# Solution: choosing the pressure that gives WCS (C2/m) its wanted mean nearest-neighbour distance

Using r2SCAN in VASP, runs at several settings of pressure are made until the mean nearest-neighbour distance of WCS (C2/m) lies within 0.0009 Å of 2.0556 Å. Results can be obtained for 0, 2.5, 5, 7.5 and 10 GPa, and for no other settings.

To begin, 2.5 GPa is tried, giving 2.0657 Å.

Known from physics: pressure usually brings the atoms closer together. With the current value too high, the search moves to 7.5 GPa and obtains 2.0560 Å. This is within the tolerance, so the search ends here.